# Which of the crystals of four elements has the effective electron mass we want

Among 15 crystals of four elements, I searched for one with an effective electron mass of 0.211 mₑ, within 0.030 mₑ. The calculations used GLLB-SC in GPAW, one candidate per run. The geometries come from an earlier relaxation with PBE. That is not the method behind the values here.

The band gap of every candidate is already known from earlier calculations. I have listed them below.

```
candidate    structure  band gap (eV)
Al3As2PO12          C2           7.27
Sc2AlGaO6           Cm           6.50
AlGa3In2N6          Cm           1.98
K4BeAsP            R3m           3.21
MgCd2HgTe4          Cm           1.30
ScGa2BAs4           Pm           0.55
BaSrMg4As4       P-3m1           2.39
Au2BiAsO8           C2           2.57
Be2Cd2TeSe3       Pmm2           1.62
Cd3PbSe2S2          Pm           1.61
Li2TaAsO6           R3           4.78
BaZr2PbO6       P4/mmm           5.92
MgZnSeS           Pmm2           3.59
ZnCdBi4S8          I-4           2.27
KLiTa2O6            R3           4.97
```

I went by a trend seen in earlier results for crystals of four elements. Those with a larger band gap mostly have a larger effective electron mass.

The search began with BaSrMg4As4. That gives 0.503 mₑ. Too high, so I picked MgCd2HgTe4, whose band gap is smaller at 1.30 eV. Its result is 0.096 mₑ. Joining the last two results with a straight line, the target falls at a band gap of about 1.61 eV. Of the remaining crystals, Cd3PbSe2S2 is closest, at 1.61 eV. It gives 0.213 mₑ. So this is the crystal that meets 0.211 mₑ.